The target is a density of 3.919 g/cm³ for CaMg2Sb2 (P-3m1). A deviation of up to 0.010 g/cm³ is acceptable. We change the biaxial strain in the (10-10) plane and calculate with PET-MAD-S 1.6 in UPET. Keep in mind that only a few settings are available. They are -1.2, 0, +1.2 and +2.4 %.

The first run is at +1.2 %. It gives 3.820 g/cm³.

The current value is too low. Here the physics helps, since stretching a crystal usually lowers its density. The next setting is therefore 0 %. It gives 3.881 g/cm³.

Let us use a straight line through the last two results. It suggests about -0.7 %. The closest setting we can run is -1.2 %. The result there is 3.949 g/cm³.

We are left with two neighbouring settings, -1.2 % and 0 %. Their results enclose the target, 3.919 g/cm³. Still, neither is close enough. The best we have is -1.2 %, which gives 3.949 g/cm³. A linear estimate puts the target at about -0.7 %.